Selecting from crystals that contain nitrogen by Debye temperature

Among 10 crystals that contain nitrogen, a crystal with a Debye temperature of 561 K, within 20 K, is sought. The candidates are calculated individually with SevenNet-l3i5+D3(BJ) in SevenNet.

Known values of mean atomic mass for the candidates are listed in the following table.

| candidate | structure | mean atomic mass (u) |
|---|---|---|
| Be2InN2Cl | P-6m2 | 32.7 |
| Al5GaN6 | R3 | 24.1 |
| Ti2SN2 | Cmc2_1 | 31.2 |
| Si4GeSnN8 | Pm | 29.7 |
| Ge3Sn3N8 | Imm2 | 49.0 |
| Ag2C2SN2O | Pm | 39.5 |
| Sc5Al3N8 | R-3m | 26.1 |
| TaNbN2 | Imm2 | 75.5 |
| YSc2In2N5 | C2/m | 47.8 |
| Sc4GaN5 | R-3m | 32.0 |

The selection is guided by a trend seen in earlier results for crystals that contain nitrogen: those with a higher mean atomic mass tend to have a lower Debye temperature.

For the first candidate, Sc5Al3N8, the Debye temperature comes out as 805 K.

Since the value exceeds the target, the next candidate has a higher mean atomic mass. This is YSc2In2N5 (47.8 u), which yields 557 K.

This candidate satisfies the target within the tolerance, which completes the search after two runs.